Among 10 crystals of three elements, one with a formation energy of -0.48 eV/atom is sought. The tolerance is 0.07 eV/atom. Calculations run one by one with the unnamed plane-wave code and PBEsol.

For each candidate, the mean atomic mass is known in advance:

| candidate | mean atomic mass (u) |
|---|---|
| Y3TiN4 (Cmmm) | 46 |
| In2Co2Au (P3m1) | 109 |
| GaBiO3 (R32) | 65 |
| Zr4BN3 (Pm-3m) | 52 |
| Nb2Co7Mo4 (R3m) | 76 |
| Zr2PdSb3 (P-4m2) | 109 |
| Cu2AgRh (P4/mmm) | 84 |
| NbMo2N3 (I4/mmm) | 54 |
| ZrW3Si8 (Cm) | 72 |
| TiWSi (P3m1) | 87 |

This search draws on earlier results for crystals of three elements. In those, the formation energy was mostly higher when the mean atomic mass was higher. The next candidate is chosen accordingly.

1. The first candidate is GaBiO3. Its formation energy comes out as -1.41 eV/atom.
2. The result falls short. Next comes TiWSi, with a higher mean atomic mass of 87 u. The calculation gives 0.01 eV/atom.
3. If the last two results are joined by a straight line, the target corresponds to a mean atomic mass of roughly 79 u. Among those not yet calculated, Nb2Co7Mo4 (76 u) is nearest, and the result is -0.13 eV/atom.
4. The target is lower. Hence ZrW3Si8 is tried, whose mean atomic mass is lower at 72 u. Its value is -0.21 eV/atom.

The search ends without a match. The results so far and the rule that guided the search place the wanted mean atomic mass between 65 u and 72 u. No untried candidate has a mean atomic mass in that range. The closest result was that of ZrW3Si8, at -0.21 eV/atom.